The question is which of the 11 crystals of space group P-4m2 reaches a Debye temperature of 450 K within 20 K. Each candidate gets its own calculation with MACE-MPA-0 in MACE 0.3.16. For each candidate, the volume per atom is already known from earlier calculations. The values follow.

| candidate | volume per atom (Å³) |
|---|---|
| SiC3 | 8.15 |
| Lu2TaNbSi4O16 | 11.12 |
| TaSnC2 | 15.65 |
| MnCo3Ni3Pt | 11.80 |
| Cs2Sr2Br3Cl3 | 40.46 |
| CdCoTe2 | 30.41 |
| V6NiSi | 12.60 |
| TiCo3Ru3Mo | 13.15 |
| Si3Sn | 23.98 |
| GaAlAs2 | 23.55 |
| NiPdPt2Si2 | 14.92 |

Earlier results on crystals of space group P-4m2 give a trend. Where the volume per atom is larger, the Debye temperature is mostly lower. The choice of candidate follows it.

First comes Lu2TaNbSi4O16, with a Debye temperature of 581 K. The result lies above the target. Next is TaSnC2, with a larger volume per atom of 15.65 Å³. It gives 273 K. By a straight line through the last two results, the target lies near a volume per atom of 13.05 Å³. TiCo3Ru3Mo comes closest among the rest (13.15 Å³) and gives 453 K. This crystal is the one sought. No further candidates need checking.